Search among crystals of space group Pm-3m that contain oxygen for a wanted lattice parameter a

This search went through 9 crystals of space group Pm-3m that contain oxygen to find one with a lattice parameter a of 4.2207 Å, within 0.0400 Å, with the lattice parameter a obtained for each candidate in turn from CHGNet 0.3.0 calculations in the chgnet package.

The known mean atomic mass of each candidate is given below.

| candidate | mean atomic mass (u) |
|---|---|
| Mg3CuO4 | 25.06 |
| Ba3PbO | 127.04 |
| Sr3PbO | 97.21 |
| Mg3CdO4 | 31.17 |
| NbO | 54.45 |
| Mg3NiO4 | 24.45 |
| Mg3ZnO4 | 25.29 |
| MgCd3O4 | 53.19 |
| Ca3PbO | 68.69 |

For crystals of space group Pm-3m that contain oxygen, earlier results had shown that the mean atomic mass and the lattice parameter a mostly rose together, with a higher mean atomic mass giving a larger lattice parameter a. We relied on this when choosing. The calculation for the first candidate, Ca3PbO, gave 4.8925 Å. That was too high, so a crystal with a lower mean atomic mass came next: Mg3NiO4, whose mean atomic mass was 24.45 u. It gave 4.2387 Å. This crystal met the requirement, and no further candidates were checked.